# Searching crystals of space group P3m1 for a target band gap

This entry identifies which of 8 crystals of space group P3m1 has a band gap of 1.50 eV, within 0.06 eV. It calculates the band gap for one candidate at a time with HSE03 in the unnamed code. Before these calculations, a relaxation with r2SCAN fixed the crystal structures.

Each candidate comes with a known mean atomic mass, given below.

| candidate | mean atomic mass (u) |
|---|---|
| ZrSi5C6 | 25.31 |
| Sc4AlBN6 | 25.14 |
| LiGaTe2 | 82.97 |
| LiAlTe2 | 72.28 |
| LiInTe2 | 94.24 |
| YSc4BN6 | 30.30 |
| AlGaPN | 35.42 |
| Ta3NbC2 | 109.96 |

The search relies on a trend from earlier results for crystals of space group P3m1: where the mean atomic mass is higher, the band gap is mostly smaller. The first result, for Ta3NbC2, is 0.00 eV. The result falls short of the target. The search moves to a lower mean atomic mass and takes AlGaPN (35.42 u), which gives 0.00 eV. Since the value lies below the target, the search picks ZrSi5C6, whose mean atomic mass of 25.31 u is lower. It gives 1.38 eV. A straight line through the last two results puts the target at a mean atomic mass of about 24.43 u. Among the remaining candidates, Sc4AlBN6 comes nearest (25.14 u) and gives 2.79 eV. After four runs, the search stops with no crystal found. The results and the guiding rule give the wanted crystal a mean atomic mass between 25.14 u and 25.31 u, yet none of the untried candidates lies there. ZrSi5C6 comes closest, with 1.38 eV.